### Which of the crystals of space group P2/m that contain copper has the formation energy we are after?

We are looking for a crystal with a formation energy of -0.3626 eV/atom, within 0.0600 eV/atom, among 10 crystals of space group P2/m that contain copper. The formation energy of each candidate is calculated with PBE in VASP 6.6.1, one by one. We can start from earlier results, which give the following values of mean nearest-neighbour distance for the candidates.

```
candidate	mean nearest-neighbour distance (Å)
ScGaCu2O4	1.909
CuAu3Sn4	2.775
Li3CuB4C4	1.798
Mn3Al6NiCu2	2.558
AlInCu2O4	1.910
CuW3	2.647
Li4MnCuO4	1.943
Al2CuAg	2.701
CuAgAu2Sn4	2.777
Ni3Cu2Ag3Sn4	2.610
```

Previous results give us a rule of thumb for crystals of space group P2/m that contain copper. When their mean nearest-neighbour distance is larger, their formation energy is mostly higher too, and this guides the choice.

The search begins with Ni3Cu2Ag3Sn4, giving -0.0064 eV/atom. That is too high, so the next pick has a smaller mean nearest-neighbour distance: Mn3Al6NiCu2, at 2.558 Å. It gives -0.3283 eV/atom. This is the crystal we were looking for.